This search asks at which biaxial strain in the (10-10) plane the band gap of InAlN2 (P3m1) reaches 1.94 eV, within 0.01 eV. G0W0@PBEsol calculations in VASP answer it. All structures use geometries that PBEsol relaxed beforehand. Runs exist only at the following settings: -3.6, -2.4, -1.2 and 0 %.

The first run, at 0 %, gives 1.86 eV.

A value that is too low at the outermost setting leaves only one direction open. The search therefore tries −1.2 % next and obtains 1.94 eV. The target, 1.94 eV, is reached within the tolerance, and the search stops.